The volume per atom of ZrO2 (P2_1/c) was to be brought to 11.629 Å³, within 0.020 Å³, by choosing the strain along [001] under uniaxial stress. Each run used rigid-ion Morse in LAMMPS. Runs were possible only at -2, -1, 0, +1 and +2 %.

The first run, at 0 %, gave 11.797 Å³.

The value so far was too high. Since stretching a crystal usually gives it more volume, the next run used -2 %, which gave 11.635 Å³.

The tolerance was met at this point, and the search for 11.629 Å³ was complete.